## Finding the biaxial strain in the (001) plane that gives Zr2HfTiO8 (Pm) a chosen minimum direct gap

The aim is to find the biaxial strain in the (001) plane for which Zr2HfTiO8 (Pm) has a minimum direct gap of 3.28 eV, with a tolerance of 0.02 eV. Each run is a calculation with PBE in CP2K. Results can be looked up for the settings -3, -1.5, 0, +1.5 and +3 %, but not for any intermediate setting.

The search begins with a run at 0 %. The result is 3.37 eV. Too high. Since one point says nothing about the direction, we make a second run at +1.5 %, which gives 3.32 eV.

A straight line through the two latest points meets the target at roughly +2.7 %, so the next run is at the nearest available setting, +3 %. It yields 3.28 eV. This is within the tolerance, so the search stops here.